We have 11 crystals of the CsCl type and want the one whose density is 7.1 g/cm³, within 0.5 g/cm³. Each candidate gets its own LDA calculation in VASP 6.6.1, one after another. Here is the mean atomic mass for each candidate, known before we start:

```
candidate,mean atomic mass (u)
TiOs,119
HfCo,119
TaTc,139
CsBr,106
LaBi,174
AlFe,41
SrMg,56
MnS,43
MnRh,79
ScAg,76
NaH,12
```

For crystals of the CsCl type, earlier results show that the mean atomic mass and the density mostly rise together, with a higher mean atomic mass going along with a higher density, and that guides the search. The first calculation is for NaH, and the result is 1.7 g/cm³. The value is too low. The next choice is therefore ScAg, which has a higher mean atomic mass of 76 u, and its result is 6.8 g/cm³. ScAg comes out at 6.8 g/cm³, which meets the target, and the search ends after two runs.